The task was to find a crystal with an ionisation energy of 4.35 eV, within 0.06 eV, among 12 films with (11-20) faces that contain tellurium. Calculations used PBEsol in VASP, one crystal after another.

Earlier calculations gave the mean nearest-neighbour distance of each candidate. The table lists them.

```
candidate,crystal structure,film,mean nearest-neighbour distance (Å)
GeSnTeS(11-20),R3m,4.1 Å,2.56
GeSn2Te2Se(11-20),P3m1,8.5 Å,2.78
NaSbTe2(11-20),R-3m,6.5 Å,3.04
Cd5TeS4(11-20),R3m,8.4 Å,2.51
Mg3TeSeS(11-20),P3m1,8.5 Å,2.50
GaInTe2(11-20),R-3m,4.2 Å,2.79
Mg2Cd3Te5(11-20),R3m,6.9 Å,2.76
GeTe(11-20),R3m,10.4 Å,2.72
AgSbTe2(11-20),R-3m,4.3 Å,2.70
SrGeTeO6(11-20),P312,7.6 Å,1.92
CdHgTeSe(11-20),R3m,8.9 Å,2.65
CdSiTeC(11-20),R3m,3.9 Å,2.04
```

We relied on a trend seen in films with (11-20) faces that contain tellurium. Where the mean nearest-neighbour distance was larger, the ionisation energy was mostly lower. The next candidate was picked on that basis. A first calculation on Mg2Cd3Te5(11-20) gave an ionisation energy of 5.43 eV. Too high. The next candidate needed a larger mean nearest-neighbour distance. NaSbTe2(11-20) had 3.04 Å and gave 4.36 eV. This was the one. It met the target of 4.35 eV, and the search ended after two runs.